## Search over share of O replaced by S for a target mean nearest-neighbour distance in SiGeO4 (I-4)

At which share of O replaced by S does the mean nearest-neighbour distance of SiGeO4 (I-4) come to 1.6376 Å, within 0.0300 Å? Calculations with PBEsol in Quantum ESPRESSO are used to answer this. Only the settings 0, 25, 50, 75 and 100 % were available for the runs.

The first run, at 25 %, gives 1.7365 Å. This is too high, and one run does not show which way to go, so a second run is made at 50 %. It gives 1.8284 Å. Reversing direction, the next run is made at 0 % and gives 1.6494 Å. With this value inside the tolerance, the search stops after three runs.

All runs described above are listed below in the order in which they were made.

| share replaced (%) | mean nearest-neighbour distance (Å) |
|---|---|
| 25 | 1.7365 |
| 50 | 1.8284 |
| 0 | 1.6494 |